Finding a crystal of the right minimum direct gap among crystals of space group Cm that contain selenium

We search 10 crystals of space group Cm that contain selenium for a minimum direct gap of 0.18 eV, within 0.04 eV, calculating one candidate at a time with PBE+D3(BJ) in the unnamed code.

From earlier calculations, the formation energy of each candidate is already known, and the values are listed below.

```
candidate     formation energy (eV/atom)
W2Mo2SeS7                         -0.945
Al8Se7S                           -0.686
In8Se7S                           -0.491
Ga8Se7S                           -0.580
Ga6TeSe2S3                        -0.578
Bi2Sb4Te7Se2                      -0.187
BiSbSe3                           -0.285
HfSn2SeS5                         -0.834
Ga6Se5S                           -0.587
GaSb3Te2Se3S                      -0.204
```

Earlier results for crystals of space group Cm that contain selenium show that those with a higher formation energy mostly have a smaller minimum direct gap, and we use this to guide the choice of the next candidate.

For the first candidate, W2Mo2SeS7, the calculation gives 1.48 eV. Since the result is above the target, we turn to a crystal with a higher formation energy, namely GaSb3Te2Se3S (-0.204 eV/atom). It gives 0.48 eV. That is too high, so the next candidate should have a higher formation energy: Bi2Sb4Te7Se2, with -0.187 eV/atom, which gives 0.16 eV. The search is thus finished after three runs, since this crystal is the one we set out to find.